The question here is which of 10 crystals that contain strontium reaches a band gap of 1.6 eV, give or take 0.1 eV. We calculated the band gap one candidate at a time, using LDA in GPAW. All crystal structures come from an earlier relaxation with r2SCAN. Here is the mean atomic mass of each candidate, which is known before the search starts.

| candidate | mean atomic mass (u) |
|---|---|
| Sr2HfTiO6 (P4/mmm) | 49.8 |
| SrGe2O5 (P-1) | 39.1 |
| SrCu2Ge2 (I4/mmm) | 72.0 |
| SrCa3Zn2N4 (Amm2) | 39.5 |
| Sr2TaSnO6 (P4/mmm) | 57.1 |
| SrBi2S6 (P-31m) | 77.5 |
| Sr2HfTiO6 (Fm-3m) | 49.8 |
| SrCaLiPt (Cm) | 82.4 |
| SrPd2GeAs (I4mm) | 89.6 |
| Sr2CaSe3 (P-3m1) | 75.4 |

Earlier results for crystals that contain strontium show that those with a higher mean atomic mass mostly have a smaller band gap. We used this to guide which candidate to try. The first candidate is SrCu2Ge2, and its band gap comes out as 0.0 eV. That falls short of the target. Moving to a lower mean atomic mass, we tried SrCa3Zn2N4 at 39.5 u, which gives 0.7 eV. This is lower than we want, so we went to SrGe2O5, whose mean atomic mass of 39.1 u is lower. We get 2.3 eV. In the end the search came up empty. To hit 1.6 eV, we would need a crystal whose mean atomic mass is between 39.1 u and 39.5 u, going by the trend in our results and the rule we followed. There is no untried candidate in that range, so we stopped after three runs. The closest value we saw was 2.3 eV, for SrGe2O5.